## Finding the biaxial strain in the (0001) plane that gives SrCaCd4Sb4 (P-3m1) a chosen strain normal to the plane

Calculations with PBEsol in Quantum ESPRESSO seek the biaxial strain in the (0001) plane at which the strain normal to the plane of SrCaCd4Sb4 (P-3m1) equals -0.37 %, within 0.08 %. Calculations are available only at -1, -0.5, +0.5 and +1 %.

At -0.5 %, the first result is 0.38 %. So far the value was too high. The search moved to +1 % because a crystal that is stretched in a plane usually gets thinner across it. This run gave -0.77 %. The last two runs define a straight line. It meets the target at about +0.48 %. The next run is at +0.5 %, the nearest setting. The result is -0.39 %. The result lies within the tolerance. No further runs were needed.

The table below lists all runs described above, in the order in which they were made.

| strain (%) | normal strain (%) |
|---|---|
| -0.5 | 0.38 |
| 1 | -0.77 |
| 0.5 | -0.39 |